Screening crystals of space group P2_1/c for a target minimum direct gap

The aim is to find which of 12 crystals of space group P2_1/c has a minimum direct gap of 4.3 eV, within 0.2 eV. The minimum direct gap is calculated for one candidate at a time with PBE0@PBE in GPAW 26.7.0. The crystal structures were relaxed with PBE before these calculations. The candidates and their known mean atomic mass are as follows.

| candidate | mean atomic mass (u) |
|---|---|
| ZrHfO4 | 55.62 |
| BaGa2As2 | 85.32 |
| TaNO | 70.32 |
| HfS2 | 80.87 |
| LaAgTeSe | 113.34 |
| CaMgTe4 | 95.80 |
| HfSe2 | 112.14 |
| ZrO2 | 41.07 |
| HfO2 | 70.16 |
| HfSnO4 | 60.20 |
| ZnGeN2 | 41.51 |
| SnPS3 | 49.17 |

The candidates are crystals of space group P2_1/c. For such crystals of space group P2_1/c, earlier results link a higher mean atomic mass with a smaller minimum direct gap in most cases. The choice relies on this link.

Starting with HfSnO4, the result is 4.9 eV. The value exceeds the target, so the search moves to a higher mean atomic mass. HfO2, at 70.16 u, gives 6.7 eV. For HfO2, the result departs from the rule of thumb and moves away from the target. Factors besides mean atomic mass play a role here. The search proceeds. To bring the value down, HfSe2 is calculated next, with a higher mean atomic mass of 112.14 u. It yields 2.4 eV. On a linear estimate, the target corresponds to a mean atomic mass of about 93.59 u. Among the candidates not yet tried, CaMgTe4 is closest with 95.80 u. Its result is 2.9 eV. The value falls short of the target, so the search moves to a lower mean atomic mass. TaNO, at 70.32 u, gives 4.2 eV. The result matches the target of 4.3 eV within the tolerance, so this crystal is the one sought.